This section searches 15 films with (11-20) faces for a surface energy of 1.910 J/m² within 0.100 J/m², calculating one candidate after another with LDA in VASP.

For each candidate, the mean nearest-neighbour distance is available from earlier calculations. The values are these:

\begin{tabular}{lrrr}
\hline
candidate & crystal structure & film & mean nearest-neighbour distance (Å) \\
\hline
SnPbSb2(11-20) & P-6m2 & 10.3 Å & 2.92 \\
TaMoC2(11-20) & P-6m2 & 5.9 Å & 2.07 \\
Co2NiSi6(11-20) & P-3m1 & 5.6 Å & 2.27 \\
GaAlSb2(11-20) & R3m & 6.5 Å & 2.63 \\
LuCoTeSe(11-20) & P3m1 & 5.6 Å & 2.44 \\
HfNbN2(11-20) & P-3m1 & 7.5 Å & 2.10 \\
Al3NiPd(11-20) & P3m1 & 6.1 Å & 2.43 \\
IrMo(11-20) & WC type & 4.1 Å & 2.55 \\
CsICl2(11-20) & R-3m & 6.0 Å & 2.76 \\
Hg2TeSe(11-20) & P3m1 & 8.9 Å & 2.63 \\
VTl2CS(11-20) & P-6m2 & 3.4 Å & 2.27 \\
Cd2TeS(11-20) & P3m1 & 4.3 Å & 2.50 \\
ZnGaNiBi(11-20) & P3m1 & 4.1 Å & 2.38 \\
BiSb(11-20) & R3m & 6.6 Å & 2.85 \\
ZnTe(11-20) & wurtzite & 4.2 Å & 2.53 \\
\hline
\end{tabular}

Rule from earlier results, limited to films with (11-20) faces: a larger mean nearest-neighbour distance mostly goes with a lower surface energy. This rule guides the choice.

Run 1: LuCoTeSe(11-20), 1.056 J/m². Since the value lies below the target, Co2NiSi6(11-20) is chosen for its smaller mean nearest-neighbour distance of 2.27 Å. It yields 1.970 J/m². This is the crystal sought. The search is complete after two runs.